Using PBEsol in the unnamed code, we vary the biaxial strain in the (0001) plane for Y2C (R-3m) until its mean nearest-neighbour distance comes to 2.4137 Å, within 0.0020 Å. Only the settings -3, -2, -1 and 0 % are available for runs.

The first run, at 0 %, gives 2.4530 Å. Because stretching a crystal usually moves its atoms apart, a value that is too high calls for -2 % next. This run gives 2.4259 Å.

A linear estimate from the last two runs puts the target near -2.9 %. We run at -3 %, the closest setting available, and get 2.4124 Å. That is within the tolerance, which ends the search after three runs.